The electron affinity of AlN (wurtzite) should reach 3.06 eV within 0.01 eV. The thickness of a film with (10-10) faces is varied to find the point. Method: PBEsol+D3(BJ), program: SIESTA 5.4.2. The crystal structures were relaxed beforehand with PBEsol. The available settings are 5.4, 8.1, 10.8 and 13.5 Å. No others can be run.

Run 1, at 5.4 Å: 3.11 eV. An extreme setting was used for the first run. The value it gave was too high. The search can only move one way from there. 10.8 Å came next. It gave 2.97 eV. Since the target is between the values at 5.4 Å and 10.8 Å, the run goes to 8.1 Å. It gives 3.06 eV. This is close enough. The search is complete after three runs.